### Finding the biaxial strain in the (110) plane at which BeO (P4_2/mnm) reaches a given density

At what biaxial strain in the (110) plane does the density of BeO (P4_2/mnm) reach 2.90 g/cm³, to within 0.01 g/cm³? We answer this with calculations using PBEsol in VASP. The setting cannot be varied freely here, because results can be obtained at 0, +1.5, +3 and +4.5 % and at no other values.

The first run, at +4.5 %, gives 2.72 g/cm³. At this stage the value is too low. It is known that stretching a crystal usually lowers its density, and so the setting +3 % should bring the value closer to the target. The run gives 2.78 g/cm³.

From a linear estimate through the last two runs, the target should lie near 0.0 %. The closest setting on offer is 0 %, which gives 2.90 g/cm³. The result is within the tolerance of the target, so we stop here, having made three runs.